Which of 10 crystals that contain palladium has a longitudinal speed of sound of 3.753 km/s, within 0.070 km/s? The longitudinal speed of sound is calculated with PET-MAD-S 1.6 in UPET, one candidate at a time.

The table gives the mean atomic mass of every candidate, already known before the search.

```
candidate            mean atomic mass (u)
PdPtSiGe (P2_1/m)                   100.6
Cu3Pd (Cu3Au type)                   74.3
Pd3Mo (I4/mmm)                      103.8
Pd4Si3Ge (Pm)                        72.8
Pd3Sn (Cu3Au type)                  109.5
Pd2Bi2TeSe (P2_1)                   139.6
PdPtIr2Si4 (Pm)                      99.8
AuPdSn8 (C222)                      125.3
AuPd3 (Cu3Au type)                  129.1
CdPd2 (cubic Laves)                 108.4
```

Earlier results for crystals that contain palladium show that those with a higher mean atomic mass mostly have a lower longitudinal speed of sound. Used this to choose the next candidate.

1. First candidate: Pd3Sn, longitudinal speed of sound 4.265 km/s.
2. That is above the target. Moved to a higher mean atomic mass with AuPd3, at 129.1 u. Result: 3.892 km/s.
3. Linear estimate from the last two results: target near a mean atomic mass of 136.4 u. Closest remaining candidate is Pd2Bi2TeSe (139.6 u). Result: 3.419 km/s.

No crystal found. From what has been calculated, and from the rule the search followed, a suitable crystal ought to have a mean atomic mass somewhere between 129.1 u and 139.6 u. None of the candidates not yet tried sits in that interval. The nearest value obtained was that of AuPd3, 3.892 km/s.